Finding the strain along [100] under uniaxial stress at which RbLiSe (P4/nmm) reaches a given uniaxial stress

At which strain along [100] under uniaxial stress does RbLiSe (P4/nmm) have a uniaxial stress of 0.887 GPa, within 0.100 GPa? The calculations below, done with PBEsol in VASP, answer this. The setup allows runs at -2.4, -1.2, +1.2 and +2.4 % and at no other settings.

The first run, at +1.2 %, gives 0.466 GPa. The value so far is too low. Since more stretching needs more tensile stress, the next run was +2.4 %, which gave 0.905 GPa. This lies within the tolerance of the target, which ends the search.